Using UPET at the PET-OMat-S level, we calculate the transverse speed of sound of 14 crystals that contain selenium one at a time until a value of 1.72 km/s, within 0.02 km/s, is found. Each candidate is listed below together with its mean atomic mass, which is known beforehand.

| candidate | structure | mean atomic mass (u) |
|---|---|---|
| Mg2Cd2Te3Se | Pmm2 | 92 |
| Mg2Hg2TeSe3 | R3m | 102 |
| CdPb2Te2Se | I4/mmm | 143 |
| HfSe2 | Pca2_1 | 112 |
| Li2Ga2Te3Se | Fmm2 | 77 |
| ZnCrSe2 | P3m1 | 69 |
| Pb10TeSeS8 | P-1 | 127 |
| Rb2Li2SeS | P2_1/m | 49 |
| Mg4CdSe4S | Imm2 | 56 |
| Cd3CoSe2S2 | Amm2 | 77 |
| MnZn3Te3Se | Amm2 | 89 |
| MgCdSeS | Cm | 62 |
| Hg3SeS2 | P3m1 | 124 |
| MnCdSe2 | R3m | 81 |

The choice of candidates is guided by the observation, from earlier results for crystals that contain selenium, that a higher mean atomic mass tends to coincide with a lower transverse speed of sound.

Cd3CoSe2S2 is calculated first and gives 1.88 km/s. Since the result lies above the target, the next candidate should have a higher mean atomic mass. The choice is Mg2Cd2Te3Se (92 u), giving 1.72 km/s. This crystal therefore meets the criterion of 1.72 km/s, and the search concludes after two runs.